Tuning the density of CuAgAs2S2 (Pmn2_1) by biaxial strain in the (010) plane

The aim is the biaxial strain in the (010) plane at which CuAgAs2S2 (Pmn2_1) has a density of 4.892 g/cm³, within 0.008 g/cm³. Runs with SevenNet-0 in SevenNet 0.13.0 are used to find it. Runs are available only at -3, -2, -1 and 0 %.

The search starts at −1 %, which gives 4.918 g/cm³. So far the value was too high. The next setting, 0 %, lies on the side indicated by the fact that stretching a crystal usually lowers its density. Its result was 4.876 g/cm³. No available setting meets the target of 4.892 g/cm³. The results for the neighbouring settings −1 % and 0 % bracket it, but both lie outside the tolerance. 0 % comes closest, at 4.876 g/cm³. A straight line between the two results crosses the target near −0.4 %.